Search among crystals that contain tungsten by density of states near the Fermi level

Among 9 crystals that contain tungsten, a crystal with a density of states near the Fermi level of 0.493 states/eV per atom within 0.010 states/eV per atom is sought. The density of states near the Fermi level is calculated for one candidate at a time, with WC in FLEUR. The calculations were performed on structures relaxed in advance with r2SCAN. For every candidate, the mean atomic mass is available in advance, as listed here.

<table>
<tr><th>candidate</th><th>structure</th><th>mean atomic mass (u)</th></tr>
<tr><td>VW3</td><td>Cmmm</td><td>151</td></tr>
<tr><td>W2C</td><td>P-31m</td><td>127</td></tr>
<tr><td>AlCuRuW</td><td>Pmmm</td><td>94</td></tr>
<tr><td>WN</td><td>WC type</td><td>99</td></tr>
<tr><td>WO</td><td>Pm-3m</td><td>100</td></tr>
<tr><td>HfW2MoSi5</td><td>Cm</td><td>87</td></tr>
<tr><td>ReW2</td><td>Fmmm</td><td>185</td></tr>
<tr><td>WMoSiC</td><td>Pmm2</td><td>80</td></tr>
<tr><td>WSiGe</td><td>Fdd2</td><td>95</td></tr>
</table>

The choice is guided by earlier results for crystals that contain tungsten, in which a higher mean atomic mass mostly came with a higher density of states near the Fermi level. A value of 0.757 states/eV per atom is calculated for the first candidate, ReW2. As the last value lies above the target, VW3, with a lower mean atomic mass of 151 u, follows. It yields 0.486 states/eV per atom. This result is close enough to 0.493 states/eV per atom, and the crystal is taken as the one sought. In total, two runs were made.